Using VASP and PBEsol, a series of runs was performed on CuI (zinc blende) to locate the share of Cu replaced by Ag at which its volume per atom equals 30.315 Å³ within 0.400 Å³. Results can be obtained at 0, 25, 50, 75 and 100 %, but not at intermediate or further settings.

Starting at 75 %, the calculation returns 31.532 Å³.

This is above the target. Since a single run does not show which direction to take, a second run is made at 50 %, giving 29.659 Å³.

The results for 50 % and 75 %, which are neighbours among the available settings, lie on opposite sides of 30.315 Å³, and neither is within the tolerance. The closest result is that of 50 %, namely 29.659 Å³. Drawing a straight line between the two results, the target is met at about 59 %.